Screening crystals that contain gallium for a target density

We search 15 crystals that contain gallium for one with a density of 5.3 g/cm³ (to within 0.1 g/cm³), calculating candidates one by one with PET-OMAD-S in UPET. The table below gives the known mean atomic mass of every candidate.

```
candidate           mean atomic mass (u)
VGaS2 (R-3m)                        46.2
GaIn5As6 (P3m1)                     91.1
GaB3P2N2 (Amm2)                     24.0
Ga2In5As7 (R3m)                     88.4
Al2Ga5In3Sb10 (Pm)                  98.2
Y2AlGa3N6 (Cm)                      41.5
Sc3GaN4 (Cmmm)                      32.6
Al2Ga2SbAs3 (Fmm2)                  67.5
GaInAsP (P-4m2)                     72.6
Al3Ga2BN6 (P3m1)                    26.3
GaInO2 (R-3m)                       54.1
Ga5In3Sb8 (Pm)                     104.2
Ga2SbN (P-4m2)                      68.8
GaIn4As5 (Imm2)                     90.4
Sc3GaN4 (P-6m2)                     32.6
```

In earlier results for crystals that contain gallium, candidates with a higher mean atomic mass were mostly those with a higher density. This informs which one we try next.

The first candidate is GaIn4As5, with a density of 5.5 g/cm³. To bring the value down, the search moves to a lower mean atomic mass and takes Ga2In5As7 (88.4 u), which gives 5.5 g/cm³. The result is above the target. Next is Ga2SbN, with a lower mean atomic mass of 68.8 u, giving 6.1 g/cm³. Against expectation, Ga2SbN moved the result away from the target. The mean atomic mass is clearly only part of the picture, and we continue. To bring the value down, the search moves to a lower mean atomic mass and takes Y2AlGa3N6 (41.5 u), which gives 5.3 g/cm³. This is the crystal we were after, which completes the search.